### Finding the pressure that gives NbAsP (Cm) its wanted mean nearest-neighbour distance

At which pressure does the mean nearest-neighbour distance of NbAsP (Cm) reach 2.46 Å, within 0.01 Å? Calculations with PET-MAD-S 1.6 in UPET 0.3.1 answer this. Only the settings 0, 4, 8 and 12 GPa are available for a run, and the search stays within them.

Starting at 0 GPa, we find 2.53 Å.

So far the value is too high. We know that pressure usually brings the atoms closer together. This points to 8 GPa as the next setting, and it yields 2.48 Å.

The last two runs, joined by a straight line, point to about 11.2 GPa. At 12 GPa, the nearest available setting, we find 2.46 Å.

The result falls within the tolerance, which completes the search.

All runs from the steps above appear in the table below, in the sequence in which they take place.

```
pressure (GPa)  mean nearest-neighbour distance (Å)
0                                              2.53
8                                              2.48
12                                             2.46
```